Which of 9 crystals that contain aluminium has a shear modulus of 33 GPa, to within 2 GPa? The shear modulus is calculated for one candidate after another with SevenNet-0+D3(BJ) in SevenNet.

From earlier calculations, formation energy is already known for each candidate:

```json
[
  {"candidate": "Al4Se3S", "structure": "P3m1", "formation energy (eV/atom)": -0.731},
  {"candidate": "Al2GaInSe6", "structure": "R3", "formation energy (eV/atom)": -0.600},
  {"candidate": "La2ScAlO6", "structure": "C2/m", "formation energy (eV/atom)": -3.550},
  {"candidate": "LuAlSi2O7", "structure": "C2/m", "formation energy (eV/atom)": -3.163},
  {"candidate": "AlInCdO4", "structure": "R3m", "formation energy (eV/atom)": -1.965},
  {"candidate": "AlIn2AsN2", "structure": "Cm", "formation energy (eV/atom)": -0.165},
  {"candidate": "AlGaIn2Se6", "structure": "P-6m2", "formation energy (eV/atom)": -0.513},
  {"candidate": "LuScAl2O6", "structure": "P2_1/c", "formation energy (eV/atom)": -3.242},
  {"candidate": "ScAl2InO6", "structure": "P2_1/c", "formation energy (eV/atom)": -2.719}
]
```

For crystals that contain aluminium, earlier results indicate that shear modulus mostly falls where formation energy is higher. The search uses this to pick candidates.

1. The search begins with AlGaIn2Se6, which gives 7 GPa.
2. Too low. Next is AlInCdO4, whose formation energy of -1.965 eV/atom is lower, with a result of 32 GPa.

This crystal is the one that was looked for, and the search ends here.